For Co3Pd2PtO6 (C2/m), the pressure was sought at which the lattice parameter b equalled 2.8168 Å to within 0.0050 Å. All runs used PBE in VASP 6.6.1. The calculations could be set up at 0, 2.5, 5 and 10 GPa and at no other settings.

The search started at 0 GPa, which gave 2.8577 Å. Because pressure usually shortens the lattice parameters, and because the value so far was too high, the search continued with 5 GPa. This run gave 2.8304 Å. The change was in the right direction but too small. A run further on, at 10 GPa, gave 2.8060 Å. Although 2.8168 Å fell between the results for 5 GPa and 10 GPa, neither was within the tolerance, and these two settings were adjacent. The closest run was 10 GPa, which gave 2.8060 Å. By linear interpolation, the target corresponded to about 7.8 GPa.